Using MACE-MPA-0+D3(BJ) in MACE 0.3.16, we calculate the volume per atom of 10 crystals that contain arsenic one by one until one reaches 22.81 Å³, within 0.50 Å³.

The mean atomic mass of each candidate is already known and is listed in the table below.

```
candidate,structure,mean atomic mass (u)
In3SbAs2,Cmc2_1,102.7
Al2Ga3InAs6,C222,69.0
Al3BAs4,Pm,48.9
AlIn3As4,Amm2,83.9
In6SbAs4P,Cm,95.1
CsAsH2O4,P2_1/m,34.2
GaAlAs2,Cm,61.6
B4As3N,P-43m,35.3
AlGa5Sb4As2,C2,84.4
In7As2P3N2,Cm,76.8
```

For crystals that contain arsenic, previous results suggest a simple guide: where the mean atomic mass is higher, the volume per atom is mostly larger as well. The candidates are picked with this in mind.

We begin with In6SbAs4P. Its volume per atom comes out as 29.04 Å³.

The value is too high. A lower mean atomic mass should help, so Al2Ga3InAs6 (69.0 u) is next. Its result is 23.76 Å³.

Joining the last two results by a straight line, the target falls at a mean atomic mass of roughly 64.3 u. Among those left, GaAlAs2 with 61.6 u is nearest, and its result is 22.94 Å³.

This crystal meets the target of 22.81 Å³, and the search stops after three runs.